This entry records a search for the strain along [0001] under uniaxial stress at which TaVSiC (R3m) has a density of 8.720 g/cm³, to within 0.005 g/cm³. All runs use PBE in ABINIT 10.8.3. Only the settings -2, -1, 0, +1 and +2 % were available for the calculations.

The first run, at 0 %, gave 8.698 g/cm³. The present result is too low, and because stretching a crystal usually lowers its density, the appropriate side of the range is clear. The next run, at −2 %, returned 8.740 g/cm³. A straight line through the last two runs reaches the target at about −1.0 %. The nearest available setting, −1 %, gave 8.720 g/cm³. This result falls within the accepted tolerance around the target of 8.720 g/cm³. No further setting was tested.

The following table lists the runs in the order of their execution.

```
strain (%)  density (g/cm³)
0                     8.698
−2                    8.740
−1                    8.720
```